We sought the pressure at which the band gap of Mg4CBr4 (I4/mmm) reaches 2.14 eV within 0.02 eV, using HSE06@PBE calculations in GPAW. The structures entering these calculations had been optimized with r2SCAN. Calculations are available only at the following settings: 0, 1.5, 3 and 6 GPa.

The search started at 3 GPa with a result of 1.98 eV. The result is too low. Because one run does not reveal the trend, a further calculation at 1.5 GPa was carried out, giving 1.89 eV. From a linear estimate based on the last two runs, the target should be reached near 5.7 GPa. The run at 6 GPa, the nearest available setting, gives 2.14 eV. The tolerance is thus satisfied, and the search terminates after three runs.